Out of 9 palladium-doped crystals that contain silicon, I looked for one with a change in volume per atom of 1.2 %, within 0.1 %. Each candidate was calculated in turn using r2SCAN in the unnamed code.

Values of the distance to the site's neighbours from earlier calculations are available for all the candidates and are listed in the table.

| candidate | crystal structure | defect | mean distance to neighbours (Å) |
|---|---|---|---|
| Si3N4 | P6_3/m | Pd-doped, cell of 42 atoms | 1.9875 |
| Zr3TiPt4Si4 | Pm | Pd-doped, cell of 24 atoms | 2.8135 |
| PtSi | Pnma | Pd-doped, cell of 32 atoms | 2.6702 |
| WSi2 | I4/mmm | Pd-doped, cell of 27 atoms | 2.6424 |
| CuRh2Si | Heusler | Pd-doped, cell of 32 atoms | 2.5566 |
| Ti2NiPtSi2 | Pmn2_1 | Pd-doped, cell of 24 atoms | 2.7037 |
| SiO2 | P3_221 | Pd-doped, cell of 54 atoms | 1.9064 |
| Pt2Si3 | P6_3/mmc | Pd-doped, cell of 30 atoms | 2.5407 |
| LaIrSi3 | I4mm | Pd-doped, cell of 25 atoms | 2.4455 |

The choice of candidates was guided by earlier results for palladium-doped crystals that contain silicon, in which a larger distance to the site's neighbours is mostly accompanied by a smaller change in volume per atom. I began with Pd-doped Zr3TiPt4Si4, which gives 0.0 %. As this is too low, a crystal with a smaller distance to the site's neighbours was needed, and Pd-doped LaIrSi3, at 2.4455 Å, gives 0.3 %. The value is below the target, so the next candidate has a smaller distance to the site's neighbours. This is Pd-doped Si3N4 (1.9875 Å), which gives 1.7 %. The closest result obtained was 1.7 %, for Pd-doped Si3N4. According to the trend in the results and the guiding rule, a distance to the site's neighbours between 1.9875 Å and 2.4455 Å would be needed, but no candidate left to try had a value in that range, and so the search was brought to an end at this point.